Tuning the Grüneisen parameter of NaI (rock salt) by pressure

At which pressure does the Grüneisen parameter of NaI (rock salt) reach 1.54, within 0.01? PBEsol calculations in VASP answer this. The entries for this crystal cover 0, 0.5, 1, 1.5 and 2 GPa and no other settings.

Starting at 1.5 GPa, the run gives 1.58. This is too high, and one run does not show which way to go, so a second run is made at 0.5 GPa. It gives 1.67. The last two results, joined by a straight line, point to about 1.94 GPa. At 2 GPa, the nearest setting, the result is 1.53. With this run the target of 1.54 is reached within the tolerance, after three runs in all.

Below is a list of all runs, in the order in which they were made.

```
pressure (GPa)  Grüneisen parameter at 300 K
1.5                                     1.58
0.5                                     1.67
2                                       1.53
```